Target: basal-plane Drude plasma energy of RhO2 (rutile) equal to 3.932 eV, tolerance 0.005 eV. Variable: pressure. Method: PBEsol. Program: Quantum ESPRESSO. Runs are available only at the following settings: 0, 1.5, 3 and 6 GPa.

Starting at 0 GPa, the result is 3.886 eV. The initial run, at the outermost available setting, gave a value that is too low. One side of the range is left. 1.5 GPa is tried next and yields 3.914 eV. A straight line through the last two runs reaches the target at about 2.5 GPa. The nearest available setting is 3 GPa, which gives 3.934 eV. This is within the tolerance, and the search ends.